This search looks for the pressure that brings the mean nearest-neighbour distance of Ti3SiC2 (P6_3/mmc) to 2.1744 Å, within 0.0009 Å, using HSE06 in the unnamed plane-wave code. Possible settings: 0, 1.5, 3 and 6 GPa only.

A first calculation at 0 GPa yields 2.1929 Å.

Current result too high, and pressure usually brings the atoms closer together, so the search moves to 1.5 GPa. Result: 2.1882 Å.

Drawing a straight line through the last two results puts the target near 5.9 GPa. Next run at 6 GPa, the nearest available, gives 2.1749 Å.

Target reached within the tolerance after three runs, so no further runs are needed.